## Which of the crystals of four elements has the required formation energy

Among 11 crystals of four elements, which has a formation energy of −2.46 eV/atom, within 0.08 eV/atom? We calculate the formation energy for one candidate after another with PBEsol in VASP. Values of mean nearest-neighbour distance for the candidates, known from earlier calculations, are given in the table.

| candidate | structure | mean nearest-neighbour distance (Å) |
|---|---|---|
| Al2Ni2Cu3Ag3 | Pm | 2.54 |
| BaHfIr6Si4 | P6/mmm | 2.54 |
| Pd4Sb4TeSe3 | R3 | 2.63 |
| MgCd3Se2S2 | P3m1 | 2.53 |
| Mg6WTeO12 | R-3 | 1.95 |
| CaSn2PbO6 | Amm2 | 2.13 |
| La4AlAgSn2 | C2/m | 3.03 |
| CoNi7SiGe7 | Cm | 2.31 |
| Sr2MgWO6 | I4/m | 2.07 |
| Ni3PdSiGe | P3m1 | 2.38 |
| Nb3VWC5 | R3m | 2.17 |

In earlier results for crystals of four elements, crystals with a larger mean nearest-neighbour distance mostly have a higher formation energy. This rule, which applies to crystals of four elements, directs the search. The first candidate is Ni3PdSiGe. Its formation energy comes out as −0.47 eV/atom. The result exceeds the target. We therefore choose Mg6WTeO12, whose mean nearest-neighbour distance is smaller (1.95 Å), and obtain −2.43 eV/atom. Since this agrees with the target −2.46 eV/atom, the crystal sought has been found.